# Which of the crystals of two elements reaches a chosen band gap

The task is to find, among 12 crystals of two elements, a crystal with a band gap of 6.0 eV within 0.2 eV. We use r2SCAN in Quantum ESPRESSO and treat the candidates one by one. The geometries rest on PBEsol, with which we relax each crystal before the calculations reported here.

For every candidate the mean atomic mass is already known. The table gives it.

```
candidate,structure,mean atomic mass (u)
SiO2,P3_221,20.03
TaCo3,Cu3Au type,89.44
AlP,zinc blende,28.98
TiO2,P3_221,26.62
OsSi,P6_3/mmc,109.16
FePd,CsCl type,81.13
ZrN,NiAs type,52.62
CuCl,P4/nmm,49.50
WO3,P6/mmm,57.96
WO3,P2_1/c,57.96
CuCl,wurtzite,49.50
Ni2Pd,CdI2 type,74.60
```

The choice of the next candidate follows a trend seen in earlier results for crystals of two elements: a higher mean atomic mass mostly comes with a smaller band gap. The first candidate is Ni2Pd, and its band gap comes out as 0.0 eV. Since the result falls short of the target, the next candidate has a lower mean atomic mass. We take SiO2 (20.03 u) and find 6.4 eV. A linear estimate from the last two results places the target near a mean atomic mass of 23.44 u. We take TiO2, the closest of those left at 26.62 u, and obtain 4.0 eV. This search does not reach its target of 6.0 eV. After three runs, the results and the guiding rule confine the mean atomic mass of the wanted crystal to values between 20.03 u and 26.62 u, a range that no untried candidate occupies. The value nearest to it is 6.4 eV, obtained for SiO2.